Which of these 14 crystals that contain copper has a mean nearest-neighbour distance of 2.177 Å, within 0.020 Å? We calculate the mean nearest-neighbour distance one candidate at a time with PET-MAD-S 1.6+D3(BJ) in UPET.

For all candidates the mean atomic mass is known in advance:

```
candidate         structure  mean atomic mass (u)
CsNa2CuTe2             P4mm                  82.9
GaCuS2                I-42d                  49.3
CuSbBr2F2            Pmn2_1                  63.9
Al2Cu2TeSeS2             P1                  56.5
CuAgBr2               P-4m2                  82.8
KCuO2                  Cmcm                  33.7
CuCl            zinc blende                  49.5
InCuSe2               I-42d                  84.1
Cd2CuAg3Ge2Te8           C2                 111.1
CuInS2                 P3m1                  60.6
AlCuBr2Cl2               Cm                  53.5
ScCuS2                I-42d                  43.2
GaCuSe2               I-42d                  72.8
ZnCu2SnSe3S              P1                  72.5
```

Earlier results for crystals that contain copper show that those with a higher mean atomic mass mostly have a larger mean nearest-neighbour distance. We use this to choose the next candidate.

First up is CuInS2, which gives 2.338 Å. Above the target, so a lower mean atomic mass is next: ScCuS2 with 43.2 u. Result: 2.338 Å. Since that is too high, we choose KCuO2, with a lower mean atomic mass of 33.7 u, and obtain 2.020 Å. Look at the interval first. The rule and the results put the wanted mean atomic mass between 33.7 u and 43.2 u. Then look at what is still untried: none of it lands in that interval. That leaves KCuO2 as the closest result, at 2.020 Å, after three runs.